Among 11 nickel-doped crystals, one with a substitution energy of 0.448 eV, within 0.100 eV, is sought. Candidates are calculated one at a time with PBE in the unnamed code. The table lists the distance to the site's neighbours for each candidate, taken from earlier calculations.

| candidate | crystal structure | defect | mean distance to neighbours (Å) |
|---|---|---|---|
| SrMn2O4 | I4_1/a | Ni-doped, cell of 28 atoms | 1.85 |
| Cu2Sb | P4/nmm | Ni-doped, −1.5% biaxial strain in the (001) plane, cell of 24 atoms | 2.69 |
| CaCoAgAs2 | I-4m2 | Ni-doped, cell of 30 atoms | 2.56 |
| SrLiSbS3 | P2_1/c | Ni-doped, cell of 24 atoms | 2.33 |
| TiNbCo4 | F-43m | Ni-doped, cell of 24 atoms | 2.38 |
| Li2ZrTeO6 | R3 | Ni-doped, cell of 40 atoms | 2.06 |
| CoPtSi4 | R-3m | Ni-doped, cell of 24 atoms | 2.38 |
| CoWP | Pnma | Ni-doped, cell of 24 atoms | 2.29 |
| LuRu2Si2 | I4/mmm | Ni-doped, cell of 25 atoms | 2.43 |
| TaCo2 | cubic Laves | Ni-doped, cell of 24 atoms | 2.39 |
| CuInS2 | P6_3/mmc | Ni-doped, cell of 32 atoms | 2.10 |

Earlier results for nickel-doped crystals show that those with a larger distance to the site's neighbours mostly have a lower substitution energy, and this guides the choice.

Ni-doped Cu2Sb comes first. Its substitution energy is -0.403 eV. Since the value is too low, Ni-doped CaCoAgAs2 follows, with its smaller distance to the site's neighbours of 2.56 Å. The result is -0.531 eV. Contrary to the rule of thumb, Ni-doped CaCoAgAs2 lands further from the target. Distance to the site's neighbours alone does not decide the outcome, and the search continues. Since the value is too low, Ni-doped TaCo2 follows, with its smaller distance to the site's neighbours of 2.39 Å. The result is -0.025 eV. A linear estimate puts the target near a distance to the site's neighbours of 2.23 Å, so Ni-doped CoWP, the nearest remaining at 2.29 Å, comes next. The result is 0.388 eV. It is therefore the crystal that was sought, and no further candidates need checking.